The question is at which pressure the minimum direct gap of Pb2SeS (P4/mmm) reaches 0.162 eV, within 0.010 eV. I answered it with PBE calculations in ABINIT 10.8.3. I can only run it at 0, 1, 2 and 3 GPa.

I started at 0 GPa. That gives 0.360 eV. My first run sat at the very end of the available settings. Its value came out too high. So the search can only move in one direction. I ran 2 GPa next. The result is 0.227 eV. The linear estimate from the last two runs is about 3.0 GPa. I used 3 GPa, the closest setting, and got 0.163 eV. That is within the tolerance, so the search stops here.